Here we look for the thickness of a film with (110) faces at which the band gap of ZnSe (zinc blende) equals 1.78 eV, within 0.01 eV, based on PBEsol calculations in Quantum ESPRESSO 7.5. Runs are available only at the following settings: 6, 8, 10 and 12 Å.

Starting at 6 Å, the calculation gives 1.93 eV. A first run at the edge of the range gave too high a value. There is nothing further out to try, so the search moves inward to 10 Å, which yields 1.78 eV. The result lies within the tolerance, and the search is finished.